A crystal with a target Young's modulus from a set of crystals of space group Imma

Among 13 crystals of space group Imma, we search for one with a Young's modulus of 213.53 GPa, within 5.00 GPa. Candidates are calculated one at a time with SevenNet-l3i5 in SevenNet. The volume per atom of each candidate is known from earlier calculations:

```json
[
  {"candidate": "BaYO3", "volume per atom (Å³)": 17.4},
  {"candidate": "MgZnPd", "volume per atom (Å³)": 16.7},
  {"candidate": "MgZnNi", "volume per atom (Å³)": 14.6},
  {"candidate": "MgAlGaO4", "volume per atom (Å³)": 10.3},
  {"candidate": "GaBiO3", "volume per atom (Å³)": 12.1},
  {"candidate": "TiTaW", "volume per atom (Å³)": 17.1},
  {"candidate": "ScAlO3", "volume per atom (Å³)": 9.8},
  {"candidate": "TiVC2", "volume per atom (Å³)": 9.6},
  {"candidate": "BaSrCl2F2", "volume per atom (Å³)": 22.5},
  {"candidate": "LaLuZr2O7", "volume per atom (Å³)": 13.9},
  {"candidate": "MnCoIr", "volume per atom (Å³)": 13.8},
  {"candidate": "MgZnPt", "volume per atom (Å³)": 16.6},
  {"candidate": "ZnAlInO4", "volume per atom (Å³)": 11.5}
]
```

In crystals of space group Imma, earlier results link a larger volume per atom mostly to a lower Young's modulus. This trend guides which candidate comes next. The search begins with BaYO3, at 91.86 GPa. The value is below the target. A candidate with a smaller volume per atom, GaBiO3 at 12.1 Å³, gives 152.09 GPa. Too low, so we move to a smaller volume per atom: ScAlO3, with 9.8 Å³, gives 211.67 GPa. This lies within tolerance, so this crystal is the one sought.